**Search over pressure for a target mean nearest-neighbour distance in MgAg (CsCl type)**

At which pressure does the mean nearest-neighbour distance of MgAg (CsCl type) come to 2.747 Å, within 0.006 Å? PBEsol calculations in GPAW 26.7.0 were used to find out. Only the settings 0, 4, 8 and 12 GPa were available for runs.

The search started at 0 GPa, which gave 2.842 Å.

Because pressure usually brings the atoms closer together, and because the value so far was too high, the search continued with 8 GPa. This run gave 2.760 Å.

The last step went the right way but not far enough, so the next run was at 12 GPa. It gave 2.729 Å.

The search was closed with no setting inside the tolerance. Results for 8 GPa and 12 GPa, which were neighbours in the available set, lay on either side of 2.747 Å. 8 GPa gave the closer value, 2.760 Å. A straight-line fit between them reached the target at approximately 9.7 GPa.